## Finding which of the crystals of two elements reach a wanted mean nearest-neighbour distance

Among 11 crystals of two elements, a crystal with a mean nearest-neighbour distance of 2.79 Å is sought, with a tolerance of 0.01 Å. Each candidate is calculated in turn, using PBE in VASP 6.6.1. The following table lists the mean atomic mass, which is known for every candidate.

| candidate | structure | mean atomic mass (u) |
|---|---|---|
| AlRu | NiAs type | 64 |
| CuPt7 | Fm-3m | 179 |
| Ni2Cu5 | C2/m | 62 |
| AlIn | R-3m | 71 |
| Pt2Rh | Immm | 164 |
| SnO2 | C222_1 | 50 |
| TiW | Cmme | 116 |
| ZrNi2 | cubic Laves | 70 |
| TaV2 | cubic Laves | 94 |
| CaGe2 | Cmmm | 62 |
| Te7Se2 | P1 | 117 |

Within crystals of two elements, earlier results show a trend. Those whose mean atomic mass is higher mostly have a mean nearest-neighbour distance that is larger. This trend guides which candidate is taken next.

The search starts with TaV2, which gives 2.67 Å. Since the result is too low, TiW is chosen next for its higher mean atomic mass of 116 u. It yields 2.73 Å. A result that is too low calls for a higher mean atomic mass. The candidate Te7Se2 has 117 u. It yields 2.74 Å. Being below the target, this calls for a candidate with a higher mean atomic mass. Pt2Rh, at 164 u, gives 2.76 Å. Being below the target, this calls for a candidate with a higher mean atomic mass. CuPt7, at 179 u, gives 2.78 Å. This crystal is therefore the one that was sought.